The aim is to find the biaxial strain in the (0001) plane at which TaWMoS6 (P3m1) has a mean nearest-neighbour distance of 2.412 Å, to within 0.001 Å. Calculations use r2SCAN+D3(BJ) in the unnamed plane-wave code. The choice of setting is limited to -1.5, -0.75, 0, +0.75 and +1.5 %.

At 0 %, the first run gives 2.423 Å. The value so far is too high. Since stretching a crystal usually moves its atoms apart, the next setting is -0.75 %. It gives 2.417 Å.

Drawing a straight line through the last two results gives about -1.37 %. At -1.5 %, the nearest setting, the result is 2.412 Å. This value is within the tolerance of the target. The search took three runs in total.

The table below lists all runs in the order they were made.

| strain (%) | mean nearest-neighbour distance (Å) |
|---|---|
| 0 | 2.423 |
| -0.75 | 2.417 |
| -1.5 | 2.412 |